The goal is the pressure at which TaS2 (P6_3/mmc) has a maximum zone-centre phonon frequency without LO shift of 400 cm⁻¹, to within 1 cm⁻¹. Each run uses PBE+D3(BJ) in VASP 6.6.1. Calculations can be done for 0, 1.5, 3 and 6 GPa and for no other setting.

We start at 6 GPa and get 422 cm⁻¹. The result is too high, and the first run sat at the edge of the range. So only one direction is left. Running 3 GPa gives 411 cm⁻¹. A linear estimate from the last two points gives about 0.0 GPa. We run the closest available setting, 0 GPa, and get 400 cm⁻¹. This meets the target, 400 cm⁻¹, within the tolerance. The search took three runs.